Here the task is to find, among 12 crystals that contain aluminium, a crystal whose minimum direct gap is 5.5 eV, with a tolerance of 0.2 eV. Each candidate is calculated separately with r2SCAN, running VASP 6.6.1.

I start from the volume per atom of the candidates, which is known from earlier calculations:

```
candidate,volume per atom (Å³)
Al5GaSb6 (P-4m2),29.444
ScAl2B5P8 (Cm),14.953
Li2AlGaO4 (C2/m),8.405
Sc2AlGaN4 (P2/m),10.149
Mg2Al3GaO8 (R-3m),9.662
Al7InN8 (P-3m1),9.022
LaLuAl2O6 (I-42m),10.393
AlCdAgTe3 (Cm),32.225
CsAlC2O6 (R-3),13.135
AlTlCl4 (I4/mcm),25.886
ZnAlPS (R3m),19.987
Y2ScAlN4 (Cmmm),12.651
```

Within crystals that contain aluminium, earlier results point to a trend: the volume per atom and the minimum direct gap mostly move in opposite directions. I choose the next candidate with this in mind.

To begin, I calculate AlCdAgTe3 and obtain a minimum direct gap of 0.9 eV.

The value falls short, so I look for a smaller volume per atom and pick CsAlC2O6, at 13.135 Å³. Its result is 5.5 eV.

With 5.5 eV, CsAlC2O6 meets the target. I needed two runs to get there.